Calculations with PBEsol in Quantum ESPRESSO 7.5 are used to determine the biaxial strain in the (001) plane at which the in-plane stress of SiGe2SnO8 (P2/m) equals 3.297 GPa, within a tolerance of 0.300 GPa. Only the settings -1, -0.5, +0.5 and +1 % can be used in the calculations.

We begin at +0.5 % and obtain 1.724 GPa. It is known that more stretching needs more tensile stress. With the present value too low, the search therefore continues with +1 %, and the result is 3.439 GPa. With this value the target of 3.297 GPa is met within the tolerance, and the search is finished.